### Locating a crystal of a given electron affinity among films with (11-20) faces that contain arsenic

Using PBEsol in VASP 6.6.1, we calculate the electron affinity of 14 films with (11-20) faces that contain arsenic one by one until one reaches 4.280 eV within 0.040 eV.

The following table collects the band gap of the candidates, taken from earlier calculations.

```
candidate	crystal structure	film	band gap (eV)
AlInAs2(11-20)	P3m1	4.1 Å	1.86
ZnPtAs2(11-20)	R3m	4.0 Å	0.34
In4AsP2N(11-20)	R3m	4.0 Å	1.61
Al3Ga2As5(11-20)	R3m	4.0 Å	1.70
Al2GaAs3(11-20)	P3m1	4.0 Å	1.72
B2SbAs(11-20)	R3m	7.1 Å	0.26
K4ZnAsP(11-20)	R3m	14.1 Å	0.48
In2SbAs(11-20)	R3m	4.4 Å	1.25
GaAlAs2(11-20)	R3m	16.1 Å	0.85
AlIn2Sb2As(11-20)	P3m1	11.1 Å	0.66
CaCd2As2(11-20)	P-3m1	8.7 Å	0.43
Ga2AsP(11-20)	R3m	3.9 Å	1.63
Ga4SbAsP2(11-20)	R3m	10.0 Å	0.57
Ga4InAs5(11-20)	R3m	8.1 Å	0.95
```

Earlier work on films with (11-20) faces that contain arsenic shows the electron affinity mostly falling as the band gap rises, so candidates with a larger band gap are expected to have a smaller electron affinity.

Ga2AsP(11-20) comes first and gives 3.762 eV.

Too low. The next candidate, Ga4InAs5(11-20), has a smaller band gap (0.95 eV) and yields 4.014 eV.

The value falls short, so we move to AlIn2Sb2As(11-20), with a smaller band gap of 0.66 eV. It returns 4.138 eV.

A linear estimate from the last two results suggests a band gap of about 0.33 eV. Among those left, ZnPtAs2(11-20) is nearest, at 0.34 eV. Its result is 4.607 eV.

A linear estimate from the last two results suggests a band gap of about 0.56 eV. Among those left, Ga4SbAsP2(11-20) is closest with 0.57 eV. Its result is 4.305 eV.

It is the crystal the search is after, so no further candidate is checked.